Screening of crystals of space group Imm2 for a target minimum direct gap

Calculations with PBEsol in GPAW are made, candidate by candidate, to find which of 12 crystals of space group Imm2 reaches a minimum direct gap of 1.88 eV within 0.10 eV.

Listed below is the volume per atom of every candidate, as known from earlier calculations.

```
candidate    volume per atom (Å³)
MgCd2SeS2                  24.994
BaTi2PbO6                  12.597
Sn2SeS3                    23.868
Al3AsP2                    21.297
AlInBAs3                   21.075
ZrSi2GeO8                   9.552
Si3Ge5Sn2                  23.948
CsRbPdBr5Cl                31.075
SiCO4                      12.402
BaCaSn2O6                  13.331
ZrHfSi2O8                  10.279
B3SbAsP                    14.161
```

Earlier results for crystals of space group Imm2 show that those with a larger volume per atom mostly have a smaller minimum direct gap. For crystals of space group Imm2, this is used to guide the choice.

1. The search starts with ZrSi2GeO8, which gives 2.61 eV.
2. With the result too high, BaTi2PbO6 is calculated next, as its volume per atom of 12.597 Å³ is larger. The value obtained is 2.27 eV.
3. By linear estimate, the target corresponds to a volume per atom of about 16.090 Å³. The next candidate is therefore B3SbAsP, whose volume per atom is 14.161 Å³. It gives 0.49 eV.
4. A linear estimate from the last two results places the target at a volume per atom near 12.940 Å³. The closest remaining candidate is BaCaSn2O6, at 13.331 Å³, which yields 1.88 eV.

This result is close enough to 1.88 eV, and the crystal is taken as the one sought. In total, four runs were made.